### A target volume per atom among crystals of space group P321 that contain oxygen

This section looks for a crystal among 10 crystals of space group P321 that contain oxygen whose volume per atom is 16.2 Å³, give or take 0.2 Å³. Candidates are calculated one by one with PBEsol in GPAW. Below we list the mean atomic mass, which is already available for all candidates.

```
candidate	mean atomic mass (u)
ZrSiO4	31
TiSiO4	23
GeSnO4	43
SiGeO4	27
SiCO4	17
HfGeO4	53
Si3GeO8	24
TiGeO4	31
HfSiO4	45
SnSiO4	35
```

The choice is guided by earlier results for crystals of space group P321 that contain oxygen: those whose mean atomic mass is higher mostly have a volume per atom that is larger.

Starting with HfSiO4, the calculation gives 20.4 Å³. With the result above the target, we try ZrSiO4, whose mean atomic mass of 31 u is lower. Its result is 20.5 Å³. Here the trend fails: ZrSiO4 lands further from the target, so factors other than the mean atomic mass must play a part. The search goes on. With the result above the target, we try SiCO4, whose mean atomic mass of 17 u is lower. Its result is 11.4 Å³. A linear estimate from the last two results points to a mean atomic mass near 24 u. The nearest remaining candidate is Si3GeO8, at 24 u, which yields 16.3 Å³. This is the crystal we were looking for, so the search stops here.